This record asks which of 10 crystals that contain indium has a maximum zone-centre phonon frequency without LO shift of 298.3 cm⁻¹, to within 8.0 cm⁻¹. The maximum zone-centre phonon frequency without LO shift is calculated for one candidate at a time with PBEsol in VASP. The candidates and their previously known mean atomic mass are listed here.

\begin{tabular}{lrr}
\hline
candidate & structure & mean atomic mass (u) \\
\hline
InPd & CsCl type & 111 \\
LiIn2Rh & Heusler & 85 \\
Ga2In2Sb3As & Pmm2 & 101 \\
Ga4InSb4P & I-4 & 91 \\
Ga3In2As2P3 & R3m & 68 \\
GaInCu2O4 & P-3m1 & 47 \\
Ga2InP3 & I-4m2 & 58 \\
AlIn2AsP2 & Cm & 66 \\
GaIn2SbAs2 & Cm & 95 \\
In3SbP2 & I-4m2 & 88 \\
\hline
\end{tabular}

For crystals that contain indium, earlier results link a higher mean atomic mass to a lower maximum zone-centre phonon frequency without LO shift in most cases, so candidates were chosen with this in mind. The first candidate is Ga2InP3, with a maximum zone-centre phonon frequency without LO shift of 356.9 cm⁻¹. As the result exceeds the target, the next candidate has a higher mean atomic mass. AlIn2AsP2 (66 u) yields 413.2 cm⁻¹. Contrary to the rule of thumb, AlIn2AsP2 ended up further from the target. Evidently mean atomic mass is not all that counts. The search goes on. As the result exceeds the target, the next candidate has a higher mean atomic mass. LiIn2Rh (85 u) yields 341.4 cm⁻¹. Draw a straight line through the last two results. It reaches the target near a mean atomic mass of 96 u. The closest remaining candidate is GaIn2SbAs2 (95 u), and it gives 243.5 cm⁻¹. On a linear estimate the target corresponds to a mean atomic mass of about 89 u. Among those left, In3SbP2 lies closest with 88 u. Its result is 298.8 cm⁻¹. The search ends with this crystal, whose result is within the tolerance.